At what pressure does the volume per atom of Ga2O3 (C2/m) come to 10.491 Å³, give or take 0.020 Å³? This search answers the question with PBEsol calculations run in SIESTA. Runs are available at 0, 1.5, 3 and 6 GPa and at no other settings.

The first run, at 0 GPa, gives 10.678 Å³. The value obtained so far is too high. Since pressure lowers the volume per atom, the next run uses 1.5 GPa, which gives 10.578 Å³. From the last two results, a linear estimate places the target at roughly 2.8 GPa. The run at 3 GPa, the nearest available setting, yields 10.481 Å³. That is within the tolerance, and the search stops here, after three runs in total.